**Shear strain between [11-20] and [0001] as a means to set the mean nearest-neighbour distance of Ge (P6_3/mmc)**

For Ge (P6_3/mmc), the mean nearest-neighbour distance is to reach 2.4458 Å, within 0.0006 Å. The shear strain between [11-20] and [0001] needed for this is found with Tersoff calculations in LAMMPS. The available runs are limited to 0, +1.2, +2.4 and +3.6 %.

Starting at +3.6 %, the value is 2.4380 Å. Too low a result at the end of the range leaves only one direction open. The first run gave such a result. The next run therefore uses +2.4 %. It yields 2.4417 Å.

A linear estimate from the last two runs puts the target near +1.1 %. The closest available setting is +1.2 %, which gives 2.4455 Å. This is within the tolerance. The search ends here.